This search looks for the pressure at which the lattice parameter a of SnPb2Se3 (P-3m1) comes to 4.3038 Å, within 0.0050 Å, using PBE in CP2K. The available runs cover 0, 1, 2, 3 and 4 GPa and no other settings.

We start at 3 GPa and obtain 4.2875 Å.

Because pressure usually shortens the lattice parameters, a result that is too low points to 2 GPa as the next setting. That run gives 4.3131 Å. The target of 4.3038 Å lies between the results for 2 GPa and 3 GPa, which are neighbouring settings, but neither result falls within the tolerance. The closest is 2 GPa, with 4.3131 Å. A straight line between the two results reaches the target at about 2.4 GPa.